We determine, with PET-OMat-S calculations in UPET 0.3.1, the pressure that brings the lattice parameter a of Mg2SeS (P3m1) to 4.035 Å within 0.006 Å. Calculations are available only at 0, 2, 4 and 6 GPa.

The first run, at 0 GPa, gives 4.158 Å. Given that pressure usually shortens the lattice parameters and that the present value is too high, the next run uses 2 GPa. Its result is 4.109 Å. The change was in the right direction, though too small, so 4 GPa is tried next, with 4.069 Å. Drawing a straight line through the last two results gives about 5.7 GPa for the target. We use 6 GPa, the nearest available setting, and obtain 4.038 Å. This meets the target of 4.035 Å within the tolerance, and no further runs are needed.